Our aim is a lattice parameter c of 18.81 Å for ReTeS (R3m), within 0.04 Å, by choosing the pressure. We find the right setting through PBE+D3(BJ) calculations done with GPAW. Calculations can be run only at the settings 0, 1.5, 3 and 6 GPa.

At 0 GPa, the first calculation yields 19.62 Å. We know that pressure usually shortens the lattice parameters. With the current value too high, this points to 3 GPa as the next setting, and the run there gives 19.13 Å. A straight line through the last two runs reaches the target at about 5.0 GPa. The nearest setting available is 6 GPa, which gives 18.82 Å. This is within the tolerance, so the search ends here.